This search covers 12 crystals that contain hafnium and looks for a mean nearest-neighbour distance of 2.1029 Å within 0.0300 Å, using MACE-MPA-0+D3(BJ) as implemented in MACE 0.3.16 for one candidate after another. We have the mean atomic mass for all candidates in hand. Here it is.

| candidate | structure | mean atomic mass (u) |
|---|---|---|
| HfPtSe4 | P2/m | 114.9 |
| HfGeO4 | I4_1/a | 52.5 |
| SrHfO3 | I4/mcm | 62.8 |
| BaSc2HfO6 | R32 | 50.2 |
| Mg4HfSnO8 | P2/m | 37.3 |
| CaHfSnPbO6 | F-43m | 64.0 |
| HfGe3O8 | C2/m | 43.7 |
| Zr2Hf3S10 | P-3m1 | 69.2 |
| ZrHfSN2 | Cm | 66.0 |
| HfSeS | C2/m | 96.5 |
| HfGeO4 | Pc | 52.5 |
| ZrHfTi2S8 | Pmm2 | 51.8 |

For crystals that contain hafnium, earlier results show a mean nearest-neighbour distance that is mostly larger where the mean atomic mass is higher. We let this guide which candidate to try.

First up is ZrHfTi2S8, with a result of 2.4106 Å.

That is too high, so next we take a crystal with a lower mean atomic mass: HfGe3O8, whose mean atomic mass is 43.7 u. It gives 1.9188 Å.

A straight line through the last two results puts the target at a mean atomic mass of about 46.7 u. Of the candidates left, BaSc2HfO6 comes nearest (50.2 u), and it gives 2.0650 Å.

End of search, three runs in total. To reach 2.1029 Å, the crystal would need a mean atomic mass between 50.2 u and 51.8 u, as both the results and the search rule indicate. None of the remaining untried candidates lies there. The closest value we obtained was 2.0650 Å, for BaSc2HfO6.